# A crystal with a target elastic constant C11 from a set of crystals of space group P4mm

We screen 11 crystals of space group P4mm for an elastic constant C11 of 357.0 GPa, within 10.0 GPa, calculating one candidate after another with PET-MAD-S 1.6 in UPET 0.3.1.

The volume per atom of each candidate is known from earlier calculations:

| candidate | volume per atom (Å³) |
|---|---|
| CsTlBrF | 36.18 |
| TaWSi2Ge2 | 14.62 |
| K2Mg2SbP | 28.22 |
| Zr2Ge2PI | 21.57 |
| K2Na2PBr | 30.80 |
| WMoSi2Ge2 | 14.15 |
| SrHfCu2Sb4 | 23.02 |
| MoTeO6 | 13.71 |
| V3ZnCu3Pd | 12.88 |
| YSc2InN4 | 12.58 |
| BaPd2CS | 18.81 |

For crystals of space group P4mm, earlier results show that a larger volume per atom mostly goes with a lower elastic constant C11, and the choice of candidates follows this. The elastic constant C11 of WMoSi2Ge2, the first candidate, comes out as 346.2 GPa. This is too low, so a crystal with a smaller volume per atom is next: MoTeO6, at 13.71 Å³. It gives 354.8 GPa. The result meets the target of 357.0 GPa within tolerance, and the search ends with this crystal after two runs.